## Screening crystals of space group P4/mmm for a target maximum atomic spin moment

The task was to identify which of 8 crystals of space group P4/mmm has a maximum atomic spin moment of 3.36 μB within 0.10 μB. The maximum atomic spin moment was computed successively for individual candidates with revPBE in Quantum ESPRESSO. All structures used here were relaxed beforehand with PBE. Values of the density of states near the Fermi level from earlier calculations are collected for all candidates in the following table.

```
candidate,DOS within 0.2 eV of the Fermi level (states/eV per atom)
Sr2HfRuO6,0.5
Ba2TaFeO6,0.2
AlNi6Ru,1.0
NbFePb2O6,0.2
CrAlNi6,1.2
FePbO2,0.6
Ba2TaRuO6,0.3
Ba2TaCoO6,0.3
```

Earlier results establish a tendency within crystals of space group P4/mmm: those with a higher density of states near the Fermi level mostly have a smaller maximum atomic spin moment. The candidates were chosen with this in mind.

The first candidate, CrAlNi6, gives a maximum atomic spin moment of 1.69 μB. As the result falls short of the target, we turned to a crystal with a lower density of states near the Fermi level, namely FePbO2 (0.6 states/eV per atom), which yields 2.75 μB. Since the result is too low, Sr2HfRuO6, whose density of states near the Fermi level is lower at 0.5 states/eV per atom, was calculated next, giving 0.00 μB. The outcome for Sr2HfRuO6 does not follow the rule of thumb, suggesting that the density of states near the Fermi level accounts for only part of the variation. With the value below the target, the search moved to Ba2TaFeO6, a crystal with a lower density of states near the Fermi level (0.2 states/eV per atom), which gives 3.41 μB. This agrees with the target of 3.36 μB within the tolerance, so this crystal is the one sought, identified after four runs.